At which thickness of a film with (110) faces does the maximum atomic spin moment of Al2CoNi (P4/mmm) reach 0.358 μB, within 0.010 μB? Calculations with PBE in VASP 6.6.1 answer this. Runs are available only at 4.1, 6.1, 8.2 and 10.2 Å.

The search starts at 10.2 Å, which gives 0.392 μB. The starting setting lay at the limit of the range, and its value exceeded the target. All remaining candidates lay on one side of it. 8.2 Å was tried next and gave 0.357 μB. The target of 0.358 μB is met within the tolerance, and the search is complete.